Here the biaxial strain in the (0001) plane is varied until the minimum direct gap of K2GeF6 (P-3m1) comes to 5.946 eV, allowing 0.010 eV either way. Each run is an LDA calculation in Quantum ESPRESSO 7.5. Before these calculations, the structures had been relaxed with a different method, PBEsol. Runs can be set up at -1.2, 0, +1.2 and +2.4 %, but not at any setting other than these.

Starting at 0 %, the calculation gives 5.882 eV.

Too low so far. To see which way the value moves, a second run at +1.2 % is needed, and it gives 5.818 eV.

A straight line through the last two runs reaches the target at about -1.2 %. The nearest available setting is -1.2 %, which gives 5.943 eV.

This result is close enough to 5.946 eV, and the search ends after three runs.

The full list of runs, in the order they were carried out, is below.

```
strain (%)  minimum direct gap (eV)
0                             5.882
1.2                           5.818
-1.2                          5.943
```